## Search over share of Cd replaced by Mg for a chosen mean nearest-neighbour distance of CdO (rock salt)

Goal: a mean nearest-neighbour distance of 2.276 Å for CdO (rock salt), within 0.010 Å, by adjusting the share of Cd replaced by Mg. All runs use CHGNet 0.3.0 in the chgnet package. The available settings are 0, 25, 50, 75 and 100 %. I cannot run the calculation at any other value.

Starting at 0 %, I get 2.390 Å. Because the first run, at the end of the range, gave a value that was too high, I could only move in one direction. I chose 50 % and obtained 2.270 Å. This result is close enough to the target of 2.276 Å, and I end the search after two runs.